Which of the crystals of space group Fm-3m that contain chlorine has the wanted effective electron mass

Which of 15 crystals of space group Fm-3m that contain chlorine has an effective electron mass of 0.282 mₑ, within 0.020 mₑ? The effective electron mass is calculated for one candidate at a time, with r2SCAN in GPAW.

Below is the band gap of each candidate, taken from earlier calculations.

```
candidate	band gap (eV)
K2NaAsCl6	3.38
K2SnCl6	2.97
LiTlCl3	1.06
Tl2AgBiCl6	2.05
K3BiCl6	4.44
Cs2TiCl6	2.56
Rb2NaSbCl6	3.38
Rb2YAgCl6	4.27
Rb2AgSbCl6	1.57
Cs2SnPbCl6	1.61
Cs2SiCl6	3.85
Cs2AgBiCl6	2.15
Cs2SnCl6	3.20
K2AgBiCl6	2.10
LiScAg2Cl6	2.20
```

A rule from earlier results applies to crystals of space group Fm-3m that contain chlorine. Those with a larger band gap mostly have a larger effective electron mass. So the band gap guides the choice. Candidate one is Rb2YAgCl6. Its calculated effective electron mass is 0.397 mₑ. The value is above the target. Next is Cs2SiCl6, with a smaller band gap of 3.85 eV. It gives 0.671 mₑ. For Cs2SiCl6, the value went the wrong way. So band gap alone does not decide the result. We continue. To lower the result, the next crystal has a smaller band gap: Cs2SnCl6, 3.20 eV, giving 0.607 mₑ. Too high. We move to a smaller band gap and pick Cs2TiCl6 (2.56 eV). The result is 3.070 mₑ. Cs2TiCl6 did not follow the trend. Its result lies further from the target. Clearly band gap is only part of the picture. The search goes on. Since the value is too high, we look for a smaller band gap. LiTlCl3 has 1.06 eV. It gives 0.281 mₑ. It meets the tolerance. This crystal is the answer, found after five runs.